The task is to find, among 11 crystals of space group P4/mmm, one whose density is 15.7 g/cm³ to within 0.3 g/cm³. Each candidate is calculated separately with PBE in VASP. For all candidates, the mean atomic mass is known in advance:

| candidate | mean atomic mass (u) |
|---|---|
| GePbSe2 | 109 |
| LiSnF4 | 34 |
| GaIn3P2 | 79 |
| Al6NiPt5 | 100 |
| Zn3As | 68 |
| Li2ICl | 44 |
| Dy2H | 109 |
| La3N2 | 89 |
| CsRe3 | 173 |
| Ge5Sn | 80 |
| Sn5PbS6 | 83 |

For crystals of space group P4/mmm, earlier results show that mean atomic mass and density mostly rise together: a higher mean atomic mass usually means a higher density. The choice follows from this. We begin with Sn5PbS6. Its density comes out as 5.4 g/cm³. Since the value is too low, we choose CsRe3, whose mean atomic mass is higher, at 173 u. Its result is 15.9 g/cm³. No further crystals need to be checked, since this one is within the tolerance of the target.